## Searching films that contain oxygen for a wanted electron affinity

Here we search 10 films that contain oxygen for an electron affinity of 5.26 eV. The tolerance is 0.08 eV. We calculate one candidate after the other with LDA in GPAW 26.7.0. The geometry of each crystal was relaxed earlier, using PBEsol.

From earlier calculations, each candidate has a known band gap. The table collects them.

```
candidate	crystal structure	film	band gap (eV)
GaHO2(010)	Pnma	4.5 Å	2.7
Al2O3(11-20)	R-3	9.6 Å	3.6
MgBeO2(11-20)	P3m1	10.5 Å	3.4
Ga2O3(100)	C2/m	6.0 Å	2.2
Ta2O5(010)	Cmmm	13.0 Å	0.9
Zn2SeO(110)	–	8 Å, O at the surface	0.5
Sc2Si2O7(110)	C2/m	10.1 Å	4.1
GaNO4(100)	I-4	6.8 Å	2.5
ZrTiO4(100)	Pmma	7.8 Å	2.4
LiInO2(11-20)	R-3m	7.9 Å	1.4
```

Among films that contain oxygen, a larger band gap mostly goes with a smaller electron affinity, according to earlier results. That helps us pick the next candidate. The first candidate is MgBeO2(11-20). Its electron affinity comes out as 2.13 eV. Too low. The next candidate should have a smaller band gap. We choose Zn2SeO(110), whose band gap is 0.5 eV, and get 5.31 eV. That is close enough to 5.26 eV. This crystal is the one we wanted.